To find which of 10 crystals that contain aluminium reaches a transverse speed of sound of 5.0 km/s (within 0.1 km/s), candidates were run one by one with PET-OMat-S in UPET. Below are the candidates with their volume per atom, obtained in earlier calculations.

| candidate | volume per atom (Å³) |
|---|---|
| AlGaInAs3 (Cc) | 25.5 |
| HfAlCu (half-Heusler) | 17.9 |
| AlInPt5 (P4/mmm) | 16.7 |
| GaAlN2 (Pmn2_1) | 11.2 |
| TiAlIrRu (P4mm) | 14.2 |
| Ti2AlCo (P4/mmm) | 14.7 |
| AlB3As4 (Amm2) | 16.4 |
| HfNbAlN3 (P3m1) | 10.5 |
| TaAl2W3Mo2 (C2) | 15.9 |
| Sc4AlGaN6 (C2/m) | 10.8 |

Guided by earlier results for crystals that contain aluminium, where a larger volume per atom mostly came with a lower transverse speed of sound, the search picks candidates accordingly.

A first calculation for AlGaInAs3 returns 2.6 km/s. That is too low, so a crystal with a smaller volume per atom is next: AlB3As4, with a volume per atom of 16.4 Å³. It gives 4.0 km/s. With the result too low, the search moves to GaAlN2, whose volume per atom is 11.2 Å³, a smaller value. It yields 5.0 km/s. The crystal meets the requirement, so no further candidates are checked. Total: three runs.